## A search of crystals of space group I-4m2 for a chosen effective electron mass

Calculations with WC in FLEUR MaX-R8.1 are used, one candidate at a time, to find which of 9 crystals of space group I-4m2 reaches an effective electron mass of 0.664 mₑ, allowing 0.020 mₑ. Before these calculations, each structure was relaxed with PBEsol. Earlier calculations give the band gap of each candidate, as listed in the table below.

| candidate | band gap (eV) |
|---|---|
| AlGa2SbP2 | 0.454 |
| AlB2PN2 | 0.874 |
| AlGa2As2P | 1.220 |
| YSc2InN4 | 0.696 |
| AlGa2Sb2P | 0.422 |
| ZnCd2Te2Se | 0.524 |
| Sc2AlN3 | 2.027 |
| KNaPdH4 | 2.306 |
| Ga3SbP2 | 0.413 |

For crystals of space group I-4m2, earlier calculations indicate that where the band gap is larger, the effective electron mass is mostly larger as well. This trend steers the search.

The calculation for AlGa2Sb2P, the first candidate, yields an effective electron mass of 0.176 mₑ. That is too low, so a crystal with a larger band gap is chosen next: Sc2AlN3, whose band gap is 2.027 eV. It gives 0.653 mₑ. This result lies within the tolerance, and the crystal is the one sought.